Search over biaxial strain in the (001) plane for a set band gap in Al2GaAs3 (Imm2)

We want the biaxial strain in the (001) plane that brings the band gap of Al2GaAs3 (Imm2) to 1.240 eV, give or take 0.020 eV. Calculations with rev-vdW-DF2, run in CP2K, are used to find it. Before these calculations, all structures were relaxed with PBEsol. Worth bearing in mind that runs are limited to 0, +1, +2 and +3 %.

A first calculation at 0 % comes out at 1.367 eV. As the opening run used the end-most setting and the result was too high, the search can only go one way from here. +1 % gave 1.231 eV. This meets the target of 1.240 eV to within the tolerance, and the search ends.